Crystals that contain iron: picking a crystal with the desired maximum atomic spin moment

There are 14 crystals that contain iron to choose from, and the goal is a maximum atomic spin moment of 2.673 μB within 0.070 μB. Candidates are calculated in turn with LDA in VASP 6.6.1. Before these calculations, the structures had been relaxed with r2SCAN. Earlier calculations give the density of states near the Fermi level for every candidate, listed below.

```
candidate	structure	DOS within 0.2 eV of the Fermi level (states/eV per atom)
Ba2Fe2Se2Br2O	I4/mmm	0.703
Fe2NiSe4	C2/m	1.030
Sc2Zn4FeGe2	I4/mmm	0.530
Ba2Fe2Se2Cl2O	I4/mmm	0.556
FeCo3Ge	Cmcm	1.134
V2Zn5Fe	P-4m2	0.792
MnFeNi3Pd3	Pmmm	0.756
ThFe2	cubic Laves	1.405
Ba2Fe2H2Se2O	I4/mmm	0.534
FeCo2Pd	I4/mmm	1.067
ThFe2	I4/mmm	1.329
FeHO2	Pmn2_1	0.977
SrYFe2O5	P4/mmm	0.493
Fe7Ni2	P-31m	1.248
```

Among crystals that contain iron, a higher density of states near the Fermi level has mostly gone with a smaller maximum atomic spin moment in earlier results, so the next candidate is chosen accordingly.

For Fe7Ni2, the first candidate, the result is 2.453 μB. Since the value falls short, a candidate with a lower density of states near the Fermi level comes next. That is FeCo2Pd (1.067 states/eV per atom), which gives 2.669 μB. That result is within the tolerance of the target, so this is the crystal the search was after.